Which of 12 crystals that contain cobalt has a net spin moment per atom of 0.674 μB, within 0.060 μB? To answer this, the net spin moment per atom was calculated for one candidate at a time with PBEsol in CP2K 2026.2.

Each candidate's density of states near the Fermi level has been obtained in earlier calculations. The values are summarised in the following table.

```
candidate    structure  DOS within 0.2 eV of the Fermi level (states/eV per atom)
CoAg              Cmmm                                                      1.056
CoRu3Si2Ge2         Pm                                                      0.669
Li4In2CoAg         R3m                                                      0.534
Fe6CoNi2Pt        P4mm                                                      0.803
FeCoNi2           Pmmm                                                      0.802
MnCoSn        P6_3/mmc                                                      0.799
MnCdCoSi          P4mm                                                      0.387
CoCu         CsCl type                                                      0.856
Co3RuSi4            R3                                                      0.577
TiCo2Sn        Heusler                                                      0.290
Al2CoIr         P4/mmm                                                      0.279
La2Co2Se2O3     I4/mmm                                                      0.367
```

Since, for crystals that contain cobalt, a higher density of states near the Fermi level has mostly been found together with a larger net spin moment per atom, this trend served as a guide for the choice.

Calculation starts with CoCu, which gives 0.777 μB. The value lies above the target. The search therefore moves to Fe6CoNi2Pt, whose density of states near the Fermi level of 0.803 states/eV per atom is lower, and obtains 1.975 μB. Against the expectation from the density of states near the Fermi level, Fe6CoNi2Pt moves the result away from the target, showing that other factors matter as well. As the value is above the target, Al2CoIr is chosen next for its lower density of states near the Fermi level of 0.279 states/eV per atom, and it gives 0.056 μB. A linear estimate from the last two results places the target near a density of states near the Fermi level of 0.448 states/eV per atom, so MnCdCoSi, at 0.387 states/eV per atom the closest among those left, is calculated next. It yields 0.644 μB. The search thus ends with this crystal, which meets the target within the tolerance.